The aim is to find, among 15 films that contain nitrogen, one whose ionisation energy comes to 2.9 eV, within 0.1 eV. I ran r2SCAN in VASP 6.6.1 for one candidate at a time. From earlier calculations I already have the band gap of every candidate. They are listed here:

| candidate | crystal structure | film | band gap (eV) |
|---|---|---|---|
| SrZn2N2(11-20) | P-3m1 | 7.1 Å | 0.6 |
| InAlN2(010) | Pna2_1 | 13.3 Å | 1.7 |
| Na3PN2O6(010) | Imm2 | 5.2 Å | 2.9 |
| YCN(010) | C2/m | 7.4 Å | 0.5 |
| ScInN2(010) | Pmc2_1 | 18.3 Å | 1.5 |
| Al3AsPN(010) | Imm2 | 3.7 Å | 1.6 |
| SiN2(110) | Pa-3 | 7.9 Å | 0.8 |
| AlN(110) | zinc blende | 15.5 Å | 3.3 |
| Al2GaN3(11-20) | P-3m1 | 5.8 Å | 0.6 |
| AlBSbN(11-20) | P3m1 | 3.4 Å | 2.0 |
| AlB3P2N2(010) | Cm | 7.6 Å | 1.1 |
| AlGa3P2N2(010) | Cm | 7.0 Å | 2.0 |
| Sc4AlGaN6(010) | C2/m | 13.8 Å | 1.0 |
| Al2InPN2(11-20) | P3m1 | 5.2 Å | 0.8 |
| Ge2SiN4(010) | P2_1/m | 4.5 Å | 0.8 |

The choice of candidates follows earlier results for films that contain nitrogen: there, those whose band gap is larger mostly have an ionisation energy that is higher as well.

For the first candidate, InAlN2(010), I obtained 5.7 eV. Too high. I picked YCN(010) next, with a smaller band gap of 0.5 eV, and obtained 2.9 eV. That is the crystal I was looking for: YCN(010), with 2.9 eV, found in two runs.